We search 11 antimony-doped crystals for a gap between filled and empty levels of 1.163 eV within 0.070 eV, running HSE06 in the unnamed code on one candidate after another.

Earlier calculations supply the distance to the site's neighbours for every candidate. The table collects these values.

```
candidate    crystal structure                             defect  mean distance to neighbours (Å)
InGaZnO4                   R3m         Sb-doped, cell of 28 atoms                             2.28
AgInTe2                  I-42d         Sb-doped, cell of 32 atoms                             2.81
Ga2TeS2                 I4_1md         Sb-doped, cell of 40 atoms                             2.63
NbBr2O                       –  Sb-doped, sheet, cell of 32 atoms                             2.21
Sn3Pb3Se5S                P3m1         Sb-doped, cell of 48 atoms                             2.92
Y2Si2O7                 P2_1/m         Sb-doped, cell of 44 atoms                             1.95
ZrO2                    Pca2_1         Sb-doped, cell of 48 atoms                             2.21
MgSiN2                  Pna2_1         Sb-doped, cell of 32 atoms                             2.40
ZnSiN2                  Pna2_1         Sb-doped, cell of 32 atoms                             2.04
Mg3Pb4Se4S3                R3m         Sb-doped, cell of 42 atoms                             2.98
Zn5Be2Se3S4                R3m         Sb-doped, cell of 42 atoms                             2.49
```

For antimony-doped crystals, earlier results link a larger distance to the site's neighbours to a smaller gap between filled and empty levels in most cases, and the search follows this trend.

The first candidate is Sb-doped Zn5Be2Se3S4, with a gap between filled and empty levels of 0.000 eV. Below target. Next comes Sb-doped Y2Si2O7, with a smaller distance to the site's neighbours (1.95 Å), and the result is 2.074 eV. To bring the value down, we pick a crystal with a larger distance to the site's neighbours, Sb-doped MgSiN2 at 2.40 Å. It gives 1.190 eV. That value meets the target, which identifies this crystal and ends the search.